This search looked for the strain along [001] under uniaxial stress that brought the mean nearest-neighbour distance of Li2O (antifluorite) to 1.993 Å, with a tolerance of 0.002 Å, using PBEsol+D3(BJ) in SIESTA. The set of settings at which runs could be made was restricted to 0, +1.5, +3 and +4.5 %.

Starting at 0 %, the calculated value was 1.970 Å. The current value was too low, and stretching a crystal usually moves its atoms apart. Accordingly, +3 % was chosen as the next setting. Its run gave 1.987 Å.

A linear estimate from the last two runs put the target at about +4.1 %, so the next run was made at the nearest available setting, +4.5 %. It gave 1.996 Å. The search ended without a setting that met the tolerance. The target of 1.993 Å lay between the results for the neighbouring settings +3 % and +4.5 %, but neither was close enough. The closer of the two was +4.5 %, with 1.996 Å. A straight line between the two results reached the target at about +4.0 %.